Finding the biaxial strain in the (001) plane at which SiGe3 (P-4m2) reaches a target mean nearest-neighbour distance

The question is at which biaxial strain in the (001) plane the mean nearest-neighbour distance of SiGe3 (P-4m2) reaches 2.4629 Å, within 0.0020 Å. This can be answered with calculations using SevenNet-l3i5 in SevenNet. Only the following settings can be run: 0, +1.2, +2.4 and +3.6 %.

I started at 0 %, which gives 2.4406 Å. So far the result is too low, and because stretching a crystal usually moves its atoms apart, the search moves to +2.4 %. That run gives 2.4632 Å. This result is close enough to 2.4629 Å, and the search ends after two runs.